The density of crystals of two elements: a screening for a specified value

From a set of 11 crystals of two elements, a crystal with a density of 5.9 g/cm³, within 0.5 g/cm³, is to be found. For this, PBE calculations in the unnamed plane-wave code are carried out on one candidate after another.

For all candidates, the mean atomic mass is available beforehand, as listed below.

| candidate | structure | mean atomic mass (u) |
|---|---|---|
| HfO2 | P2_1/c | 70.16 |
| AlH3 | I4_1/amd | 7.50 |
| BeCd | CsCl type | 60.71 |
| BeNi | CsCl type | 33.85 |
| Hg2S | F-43m | 144.41 |
| W3Bi | I4/mmm | 190.12 |
| MoH3 | P4/mmm | 24.74 |
| OsH | wurtzite | 95.62 |
| WSi2 | P6/mmm | 80.00 |
| BBi | zinc blende | 109.89 |
| SnP2 | fluorite | 60.22 |

For crystals of two elements, the density is mostly higher where the mean atomic mass is higher, according to earlier results. This relation informs the selection.

The first calculation concerns HfO2. Its density comes out at 9.8 g/cm³. Because the result lies above the target, the choice falls on a crystal with a lower mean atomic mass, namely BeNi (33.85 u). The calculated value is 6.3 g/cm³. With this result inside the tolerance, the search identifies this crystal as the one sought.